The aim is the strain along [100] under uniaxial stress giving TiTa (Cmmm) a volume per atom of 17.638 Å³, within 0.006 Å³, found by PBE calculations in CP2K 2026.2. The runs are restricted to -2.4, -1.2, 0, +1.2 and +2.4 %.

The search starts at 0 %, with 17.689 Å³.

It is known that stretching a crystal usually gives it more volume. As the value obtained so far is too high, -2.4 % is chosen next and yields 17.641 Å³.

This is within the tolerance of the target, and the search ends.